Calculations with EAM in LAMMPS 22 Jul 2025 are used to find the strain along [1-100] under uniaxial stress at which the mean nearest-neighbour distance of Ag (hcp) is 2.878 Å, within 0.002 Å. Calculations can be carried out only at 0, +1, +2 and +3 %.

The initial run is made at +3 % and yields 2.858 Å. The search began at an extreme of the available settings. The value obtained there was too low, which leaves only settings on one side. Of these, +1 % is taken next and gives 2.879 Å. The target, 2.878 Å, is thus reached within the tolerance after two runs.